At which pressure does ZnCd2F6 (Immm) reach a lattice parameter a of 3.66 Å, within 0.01 Å? LDA calculations in CP2K answer this. The available settings are 0, 3, 6 and 12 GPa, and no others.

The run at 3 GPa comes out at 3.69 Å. The value is too high. Since pressure usually shortens the lattice parameters, the next setting is 12 GPa, which gives 3.61 Å.

The last two runs, joined by a straight line, point to about 6.4 GPa. At 6 GPa, the closest available, the result is 3.66 Å. This matches 3.66 Å within the tolerance. The search ends after three runs.

The table lists every run above in order of execution.

| pressure (GPa) | a (Å) |
|---|---|
| 3 | 3.69 |
| 12 | 3.61 |
| 6 | 3.66 |